Calculations with MS2 in VASP are used to locate the biaxial strain in its plane at which the band gap of InSe (single layer) reaches 2.29 eV to within 0.03 eV. The crystal structures had been relaxed with PBEsol before these calculations. Runs are limited to -1.5, -0.75, 0, +0.75 and +1.5 %, and no intermediate settings are available.

Starting at +1.5 %, we obtain 1.77 eV. At the extreme setting used first, the value was too low. Settings on one side are therefore the only ones left, and 0 % was tried next. It gave 2.04 eV. The last two results define a straight line that meets the target at about −1.39 %. At −1.5 %, the nearest setting available, the value is 2.31 eV. With this, the target of 2.29 eV is met within the tolerance, and the search stops here.

All runs mentioned in this section appear in the table that follows, arranged in the order of their execution.

| strain (%) | band gap (eV) |
|---|---|
| 1.5 | 1.77 |
| 0 | 2.04 |
| −1.5 | 2.31 |